# What biaxial strain in the (11-20) plane gives GaN (wurtzite) the mean nearest-neighbour distance we are after

To find the biaxial strain in the (11-20) plane at which GaN (wurtzite) has a mean nearest-neighbour distance of 1.9588 Å (within 0.0020 Å), I did a series of PBEsol runs with VASP. The set-up only allows runs at -1.5, 0, +1.5 and +3 %, so I can't check any intermediate values.

Starting at +1.5 %, I obtained 1.9540 Å. So far the value had come out too low. As stretching a crystal usually moves its atoms apart, the sensible next step was +3 %, and that run gave 1.9631 Å. So the search ends without a match. The target, 1.9588 Å, falls between the results for the neighbouring settings +1.5 % and +3 %, and neither is within the tolerance. The closest result is 1.9631 Å, for +3 %. On a straight line between the two, the target would be met at about +2.3 %.